Finding the biaxial strain in the (0001) plane that gives Ti3Cu2P6TeO24 (R3) a chosen mean nearest-neighbour distance

Our task is to find the biaxial strain in the (0001) plane at which Ti3Cu2P6TeO24 (R3) has a mean nearest-neighbour distance of 1.6269 Å, within 0.0005 Å. Calculations with r2SCAN, run in the unnamed plane-wave code, will answer it. We can carry out runs at -3, -1.5, 0, +1.5 and +3 % and at no other settings.

The search opens with a run at 0 %, which gives 1.6200 Å. So far the value is too low. Physics gives a clear hint here: stretching a crystal usually moves its atoms apart. Following that hint, we move to +3 % and obtain 1.6270 Å. The search is finished, since this value is close enough to 1.6269 Å. It took two runs.